Which shear strain between [0001] and [11-20] gives SiO2 (P3_221) a band gap of 7.58 eV within 0.01 eV? Runs with HSE06 in VASP answer this. Calculations can be run at 0, +1.5, +3 and +4.5 % and at no other settings.

First run at 0 % gives 7.71 eV. +1.5 % is tried next, as the first run, made at the outermost setting, came out too high and left settings on one side only. Result: 7.67 eV.

A straight line through the last two runs reaches the target at about +4.9 %. The nearest available setting, +4.5 %, gives 7.58 eV. That matches 7.58 eV within tolerance, and the search stops here, after three runs.